**Searching crystals of space group P4/mmm for a chosen density**

Here are 12 crystals of space group P4/mmm. We want one whose density comes to 9.7 g/cm³, within 0.2 g/cm³. Candidates are calculated one after another with LDA in CP2K. For every candidate, the mean atomic mass is already known:

| candidate | mean atomic mass (u) |
|---|---|
| TiInP2 | 56 |
| TiPb3O6 | 77 |
| Pb2TeSe | 155 |
| NaBiS2 | 74 |
| Al2SbP | 52 |
| InBi | 162 |
| PbSnS2 | 98 |
| ZnFeO2 | 38 |
| LaPbS2 | 103 |
| SnPbTeS | 121 |
| ScTiN2 | 30 |
| ScInN2 | 47 |

In earlier results for crystals of space group P4/mmm, those with a higher mean atomic mass mostly had a higher density. This rule shapes which candidate comes next.

First up is LaPbS2, with a result of 6.9 g/cm³. That is too low, so the next candidate should have a higher mean atomic mass. The choice is InBi, whose mean atomic mass is 162 u. It gives 9.6 g/cm³. It lies within the tolerance, so this is the crystal that was sought. The search took two runs.